We look for the biaxial strain in the (11-20) plane that brings the density of InCuAu2Sn (P3m1) to 11.18 g/cm³, with a tolerance of 0.01 g/cm³. The calculations use PBE as implemented in VASP 6.6.1. The choice is restricted to the settings -4.5, -3, -1.5 and 0 %, since runs are possible at these values only.

The search begins at 0 %, with a result of 11.09 g/cm³. It is well established that stretching a crystal usually lowers its density. With the current value too low, the sensible next choice is −1.5 %, and it yields 11.17 g/cm³. That is within the tolerance, so the search stops here.